Crystals of four elements: selection by density

Among 11 crystals of four elements, a crystal is sought whose density equals 5.2 g/cm³, within 0.1 g/cm³. Each candidate is calculated in turn with PET-OMAD-S in UPET 0.3.1.

The table below gives the mean atomic mass of each candidate, which is available in advance.

```
candidate    structure  mean atomic mass (u)
Zn2HgTe2Se        P3m1                   111
CsK3Na4Se4       P-43m                    55
Al2Ga3InN6          Cm                    38
K4Ag2AsP          C2/m                    60
Na3LuY2S6         C2/m                    51
Ba2Mg4Bi3As         Cm                   107
Sr4H4Br3Cl        I4mm                    52
Zn4TeSe2S        P-42m                    72
In4CdAs4S          R3m                    90
InTlTeS4           I-4                    82
GaIn3SbN3           Pm                    72
```

Guided by earlier results for crystals of four elements, in which a higher mean atomic mass mostly came with a higher density, the search picks its candidates accordingly.

1. For the first candidate, Na3LuY2S6, the density comes out as 3.9 g/cm³.
2. Too low a result leads to Zn4TeSe2S, a candidate with a higher mean atomic mass (72 u). The calculation gives 5.3 g/cm³.

The result matches the target of 5.2 g/cm³ within the tolerance, so this is the crystal that was looked for.